# Screening crystals that contain manganese for a prescribed net spin moment per atom

Which of the 16 crystals that contain manganese has a net spin moment per atom of 1.27 μB? A result within 0.07 μB is accepted, and the net spin moment per atom is obtained for each candidate separately from rSCAN calculations in VASP 6.6.1. All structures used here had been relaxed beforehand, with PBEsol.

The density of states near the Fermi level of each candidate is known from earlier calculations and is listed in the table below.

```
candidate	structure	DOS within 0.2 eV of the Fermi level (states/eV per atom)
Mn3Ga	I4/mmm	0.552
Mn4AlGa3	Pmmm	0.427
Mn2FePt	F-43m	0.760
MnSe	NiAs type	0.488
MnFeCo2Ni4	Pmm2	0.639
Mn3Fe5	Im-3m	0.914
SrMn2PbO6	Fm-3m	0.181
LiMn2InO4	Pmm2	0.064
Mn5Cu3	I4/mmm	0.587
MnNi2Si	Heusler	0.517
MnNi2Sn	Heusler	0.503
MnNi	CsCl type	0.537
Mn6AlSnC2	P4/mmm	0.725
Mn6InSnC2	P4/mmm	0.663
MnFe6CoNi2	P4mm	0.676
MnAl2RePb2	P-4m2	0.291
```

Among crystals that contain manganese, a higher density of states near the Fermi level has mostly been found to go with a larger net spin moment per atom. The choice of candidates is guided accordingly. For Mn5Cu3, taken first, the net spin moment per atom comes out as 2.21 μB. The value lies above the target. A candidate with a lower density of states near the Fermi level is therefore needed, and SrMn2PbO6, with 0.181 states/eV per atom, is calculated, giving 0.60 μB. From a linear estimate based on the last two results, the target should be met at a density of states near the Fermi level near 0.350 states/eV per atom. The closest candidate left is MnAl2RePb2, with 0.291 states/eV per atom, for which 0.49 μB is obtained. The result for MnAl2RePb2 has moved away from the target, contrary to the rule of thumb, so the density of states near the Fermi level is evidently not all that matters. The search is nevertheless continued. Since the result falls short of the target, the next candidate should have a higher density of states near the Fermi level. MnNi is chosen (0.537 states/eV per atom), and 2.34 μB is obtained. A straight line through the last two results puts the target at a density of states near the Fermi level of about 0.395 states/eV per atom. Of the remaining candidates, Mn4AlGa3 comes nearest (0.427 states/eV per atom), and it gives 1.33 μB. This crystal meets the target within the tolerance, and no further candidates are examined after five runs.